**The biaxial strain in the (001) plane at which AlGa2P3 (I-4m2) reaches a target minimum direct gap**

The question here is which biaxial strain in the (001) plane sets the minimum direct gap of AlGa2P3 (I-4m2) to 1.83 eV, within 0.01 eV, and we answer it with PBE calculations in ABINIT. The available settings are -2.4, -1.6, -0.8 and 0 %, and no others.

We start at 0 % and obtain 1.78 eV. A first result below the target at the outermost setting leaves only one direction open. The search therefore turns to -1.6 % and finds 1.87 eV.

A linear estimate from the last two runs places the target near -0.89 %. We run at -0.8 %, the closest setting available, and obtain 1.83 eV. The value falls within the tolerance, and the search concludes here.

The following table summarises all of these runs in the sequence in which they are carried out.

```
strain (%),minimum direct gap (eV)
0,1.78
-1.6,1.87
-0.8,1.83
```